Sought: the pressure that brings the volume per atom of K3Bi (P6_3/mmc) to 35.30 Å³, within 0.40 Å³. Each run uses PBEsol in VASP 6.6.1. The available settings are 0, 1, 2 and 4 GPa. No other setting can be run.

The search begins at 0 GPa, with a result of 44.12 Å³. It is known that pressure lowers the volume per atom. Because the current value is too high, the next run used 1 GPa and obtained 40.99 Å³. A straight line through the last two runs reaches the target at about 2.8 GPa. The nearest available setting, 2 GPa, gives 38.74 Å³. The last two runs, joined by a straight line, point to about 3.5 GPa. At 4 GPa, the nearest available setting, the result is 35.52 Å³. At 4 GPa, the value of 35.52 Å³ meets the target of 35.30 Å³, after four runs in all.